Question: which pressure gives Sr2TiPbO6 (P4/mmm) a minimum direct gap of 1.89 eV, to within 0.02 eV? Runs with SIESTA at the LDA+U level settle it. All crystal structures had been relaxed with PBEsol before these calculations. We can run at 0, 2.5, 5 and 7.5 GPa and at no other setting.

Starting at 0 GPa, we obtain 1.62 eV. With the first run at an extreme setting and its value too low, the search can only continue to one side. 5 GPa gives 1.88 eV. That matches 1.89 eV within tolerance, so the search stops here, after two runs.